# NiCu (R-3m): setting the net spin moment per atom by means of the thickness of a film with (10-10) faces

The question is at which thickness of a film with (10-10) faces the net spin moment per atom of NiCu (R-3m) reaches 0.221 μB, within 0.006 μB. Calculations with PBEsol in Quantum ESPRESSO provide the answer. Only the settings 3.6, 4.3, 5 and 5.7 Å can be examined, as the runs are restricted to these values.

The first calculation, at 4.3 Å, gives 0.237 μB. Since the value exceeds the target and one run gives no indication of direction, the next calculation is placed at 5 Å, yielding 0.222 μB. That result falls within the tolerance, which brought the search to an end.